Question: which of 14 crystals of three elements has a mean nearest-neighbour distance of 2.417 Å, within 0.040 Å? The mean nearest-neighbour distance is calculated with PBEsol in GPAW, one candidate at a time. The mean atomic mass of each candidate is already known:

| candidate | structure | mean atomic mass (u) |
|---|---|---|
| Si2GeC | Cmm2 | 35.20 |
| MgV2O6 | C2/m | 24.69 |
| ScZrCo4 | F-43m | 61.99 |
| La2AlAs3 | P-6m2 | 88.26 |
| ScZrH4 | R-3m | 23.37 |
| Si3Ge3N8 | Pm | 29.59 |
| Cu3SbTe4 | Fmm2 | 102.85 |
| Sn2P2O7 | P2_1/c | 37.40 |
| LiCdPd2 | Heusler | 83.05 |
| TiBeCo2 | Heusler | 43.69 |
| CdZnS2 | R3m | 60.48 |
| AlCoAg | P3m1 | 64.59 |
| LiMoC2 | R-3m | 31.73 |
| V6GaGe | Pm-3 | 56.00 |

Since a higher mean atomic mass has mostly meant a larger mean nearest-neighbour distance for crystals of three elements in earlier results, the next candidate is picked by its mean atomic mass.

1. First up is AlCoAg, at 2.513 Å.
2. This is too high. The next candidate should have a lower mean atomic mass. V6GaGe, at 56.00 u, gives 2.414 Å.

This is the crystal that was wanted, and the search ends.